At which share of Mo replaced by W does ZrMo2N3 (Cmc2_1) attain a lattice parameter b of 15.063 Å, within a tolerance of 0.005 Å? Calculations with r2SCAN in VASP are used to answer this. Calculations are available only at the following settings: 0, 25, 50, 75 and 100 %.

The first run, at 75 %, gives 15.047 Å. The value falls short of the target, but one run alone does not indicate the direction of change. A second calculation at 25 % gives 15.109 Å. With the target bracketed by 25 % and 75 %, the setting 50 % between them is chosen next. The result is 15.063 Å. This is sufficiently close to 15.063 Å, and the search concludes at this point.